In this part we want to find the strain along [001] under uniaxial stress at which the uniaxial stress of Ta2O5 (Cm) reaches 3.85 GPa, within 0.40 GPa. To answer this we ran calculations with SevenNet-0 in SevenNet 0.13.0. Only the settings -1.6, -0.8, +0.8 and +1.6 % were possible for the runs.

We started at -0.8 % and got -1.92 GPa. Our current value is too low. From physics we expect that more stretching needs more tensile stress. Following that, we chose +0.8 %, and it gave 1.91 GPa. Drawing a straight line through the last two results puts the target near +1.61 %, so we ran the closest available setting, +1.6 %, and got 3.81 GPa. We stopped here, since this result is within the tolerance. In total the search took three runs.